### Screening crystals of space group I-4m2 for a target band gap

Among 8 crystals of space group I-4m2, we seek one with a band gap of 4.7 eV (within 0.1 eV). Candidates are calculated singly, with rev-vdW-DF2 in VASP, until one meets this. The calculations use structures that had previously been relaxed with PBE. The table below gives the mean atomic mass of each candidate, which is known in advance.

```
candidate     mean atomic mass (u)
ZrHfSi2O8                     37.8
GeSb2Se4                      90.3
CsRbSnBr4Cl2                  80.8
GeSb2Te4                     118.1
GeSb2S4                       63.5
CsRbSnBr2Cl4                  71.0
Si2Sn                         58.3
MnCuSb                        80.1
```

Since earlier results for crystals of space group I-4m2 show the band gap mostly to be smaller when the mean atomic mass is higher, the candidates are chosen with this in mind.

First, CsRbSnBr2Cl4 is calculated, giving 1.9 eV. As the result lies below the target, the next choice is ZrHfSi2O8, with a lower mean atomic mass of 37.8 u. It gives 4.7 eV. This crystal meets the requirement, and the search is complete.